Which biaxial strain in the (0001) plane brings the effective hole mass of WMo3S8 (P-6m2) to 0.680 mₑ, within 0.005 mₑ? Calculations with optB88-vdW, carried out in CP2K, settle this. The crystal structures had been relaxed beforehand with a different method, PBE+D3(BJ). The settings open to calculation are -1, -0.5, 0, +0.5 and +1 %.

The search starts at 0 %, where the value is 0.724 mₑ.

This is too high. One run does not show which way to go, so a second run follows at -0.5 %. It gives 0.748 mₑ.

By a linear estimate, the target lies at about +0.92 %. The closest setting we can use is +1 %, which gives 0.682 mₑ.

This value is close enough to the target of 0.680 mₑ. No further run is needed.

The complete sequence of runs is given in the table that follows. Each row corresponds to one run, in chronological order.

| strain (%) | hole mass (mₑ) |
|---|---|
| 0 | 0.724 |
| -0.5 | 0.748 |
| 1 | 0.682 |